The aim of this search is to find which of 10 crystals of space group C2 has a band gap of 1.3 eV, within 0.1 eV. The band gap is calculated for one candidate at a time with PBEsol in Quantum ESPRESSO. For all candidates the mean atomic mass is available in advance. The values are as follows.

```
candidate   mean atomic mass (u)
InSbTe2Se                 114.15
Mg3Zn2HgO6                 41.69
MgZnO2                     30.42
Ti4GeSnO12                 31.93
Ti3GeO8                    28.69
ScInSi2O7                  29.81
Cd6TeSe3S2                 91.92
TiC2O6                     18.65
Al5Ga2As7                  57.06
HfSi3O8                    32.56
```

Earlier results for crystals of space group C2 show that those with a higher mean atomic mass mostly have a smaller band gap, and this guides the choice of candidates.

1. The first candidate is HfSi3O8, whose band gap comes out as 5.1 eV.
2. The result lies above the target. Accordingly, InSbTe2Se was selected, whose mean atomic mass of 114.15 u is higher. Its calculation yielded 0.0 eV.
3. The last two results, taken on a straight line, point to a mean atomic mass of approximately 93.35 u. This is best matched among the remaining crystals by Cd6TeSe3S2, with 91.92 u. The result was 0.5 eV.
4. A straight line through the last two results places the target at a mean atomic mass of about 56.35 u. Of the remaining candidates, Al5Ga2As7 comes nearest, at 57.06 u, and it gave 1.3 eV.

The result matches the target of 1.3 eV, so this is the crystal that was looked for.